### Screening crystals that contain indium by effective hole mass

This section describes a search over 13 crystals that contain indium. The target is an effective hole mass of 0.934 mₑ, with a tolerance of 0.030 mₑ, and each effective hole mass is computed with LDA in CP2K, one candidate at a time. Earlier calculations provide the minimum direct gap of every candidate, as summarized in the following table.

| candidate | minimum direct gap (eV) |
|---|---|
| In2CdS4 (spinel) | 1.2 |
| InAlN2 (R3m) | 1.0 |
| YInN2 (P-4m2) | 1.6 |
| YAl2InN4 (P3m1) | 1.4 |
| AlGa2In3Se3S3 (Cm) | 0.6 |
| ScAlIn2N4 (P3m1) | 1.1 |
| AlGaInAs3 (Imm2) | 0.5 |
| Al2GaIn2P5 (Imm2) | 1.4 |
| AlGa2InSe6 (Cm) | 1.0 |
| Al3InSb4 (R3m) | 0.9 |
| InBN2 (Pmn2_1) | 1.2 |
| ScIn2BN4 (P3m1) | 0.8 |
| In2Te5 (I4/m) | 0.8 |

Earlier results suggest a useful rule for crystals that contain indium: those with a larger minimum direct gap mostly have a larger effective hole mass. The search followed this rule. First we calculate ScAlIn2N4 and obtain 0.589 mₑ. To bring the value up, we take Al2GaIn2P5, which has a larger minimum direct gap (1.4 eV). This gives 0.368 mₑ. Here the result for Al2GaIn2P5 went against the trend in minimum direct gap, moving away from the target. We take this into account and continue. To bring the value up, we take YInN2, which has a larger minimum direct gap (1.6 eV). This gives 0.952 mₑ. That matches the target of 0.934 mₑ, and the search stops after three runs.